In this search, the setting that changes is the share of Si replaced by Ge, and the goal is a lattice parameter a of 5.449 Å for VCoSi (half-Heusler), within 0.005 Å. All runs use SevenNet-l3i5 in SevenNet. It helps to keep in mind that the calculations cover just 0, 25, 50, 75 and 100 %, and nothing beyond these settings.

A first calculation at 50 % yields 5.489 Å.

That is too high, and a single run does not show which way to move, so a second run is made at 0 %. It gives 5.448 Å.

The search ends at 0 %, where the result of 5.448 Å meets the target, after two runs.